**Finding the pressure that gives ZrHfO4 (P-4m2) a chosen density**

The goal is the pressure at which ZrHfO4 (P-4m2) has a density of 8.54 g/cm³, to within 0.02 g/cm³. Each run uses r2SCAN in VASP 6.6.1. The choice of setting is limited to 0, 3, 6, 9 and 12 GPa.

A first calculation at 0 GPa gives 8.31 g/cm³. So far the result is too low. We know that pressure raises the density. That points to 3 GPa, which gives 8.44 g/cm³. A linear estimate from the last two points gives about 5.3 GPa. We run the closest available setting, 6 GPa, and get 8.55 g/cm³. That is within the tolerance, so no further run is needed. Total: three runs.